This memo sets out a search for the biaxial strain in the (001) plane giving CsMn2P2 (I4/mmm) a strain normal to the plane of −0.9 % within 0.1 %, using MACE-MPA-0 calculations in MACE. Only the settings -1.6, -0.8, +0.8 and +1.6 % are available for calculation.

The initial run was made at +0.8 % and gave −0.5 %. Because a crystal that is stretched in a plane usually gets thinner across it, a value that is too high points towards +1.6 %. That setting is run next and yields −0.9 %. That is close enough to the target, and the search stops at this point.